The volume per atom of CoNiCu2 (P3m1) as a function of biaxial strain in the (0001) plane

For CoNiCu2 (P3m1), the volume per atom depends on the biaxial strain in the (0001) plane. We look for the setting that gives 11.274 Å³, within 0.040 Å³, using EAM in LAMMPS. Runs can only be made at -3, -2, -1 and 0 %.

At 0 %, the starting point, the value comes out as 11.516 Å³. Here the result is too high. Since stretching a crystal usually gives it more volume, we can tell where to look rather than guess. The next run uses −2 %, and it yields 11.171 Å³.

From the last two points, a straight line predicts the target at roughly −1.4 %. At −1 %, the nearest available setting, we get 11.346 Å³. We have now tried −2 % and −1 %, which sit next to each other among the settings. Their results lie on either side of 11.274 Å³, but neither is close enough. The best we can report is −1 %, with 11.346 Å³. A straight line between the two points meets the target at roughly −1.4 %.